Which share of Ag replaced by Na gives Ag2GeS3 (Cmc2_1) an effective electron mass of 0.173 mₑ? The tolerance is 0.020 mₑ. Runs with PBE in GPAW settle this. Each run must use one of the settings 0, 25, 50, 75 and 100 %.

Starting at 100 % gives a value of 0.466 mₑ.

The first setting tried was the outermost one available. The value it produced was too high. Only one direction is left open. The next run uses 75 % and returns 0.341 mₑ.

By a linear estimate, the target lies near 41 %. The next run uses 50 %, which is nearest. It gives 0.277 mₑ.

The last two runs define a straight line. It meets the target at about 9 %. At 0 %, the nearest setting, the value is 0.107 mₑ.

Drawing a straight line through the last two results gives about 19 %. The closest setting available is 25 %. It yields 0.167 mₑ.

This is close enough to the target. No further runs are needed.

Every run is listed in the table that follows. The rows keep the order in which the runs were made.

```
share replaced (%)	electron mass (mₑ)
100	0.466
75	0.341
50	0.277
0	0.107
25	0.167
```